We want the lattice parameter a of AlRu (CsCl type) to come to 3.001 Å, within 0.006 Å, and ask which share of Ru replaced by Ni achieves this. The answer comes from PET-OMat-S calculations in UPET. The choice is restricted to 0, 25, 75 and 100 %, since these are the only settings at which a run can be made.

The search opens with a run at 100 %, which gives 2.886 Å. An extreme setting was used first, and it produced a value below what we want. The search can only go one way from there. The next run, with 25 %, gives 2.976 Å. A straight line through the last two runs reaches the target at about 4 %. The nearest setting available is 0 %, which gives 3.005 Å. This is within the tolerance, and the search ends here after three runs.